Determination of the thickness of a film with (11-20) faces at which MgZnO2 (P3m1) attains a given electron affinity

For MgZnO2 (P3m1), the electron affinity depends on the thickness of a film with (11-20) faces. The aim is to find the setting that gives 3.71 eV within a tolerance of 0.01 eV, and PBE calculations in GPAW 26.7.0 are used for this. Calculations can be carried out at the following settings only: 4.9, 6.6, 8.2 and 9.9 Å.

The search is begun at 6.6 Å, where 3.60 eV is found.

The value falls short of the target, but one run does not show which way to go. A further run at 9.9 Å is made, and 3.72 eV is obtained. The required value, 3.71 eV, is reproduced within the tolerance, and the search is concluded.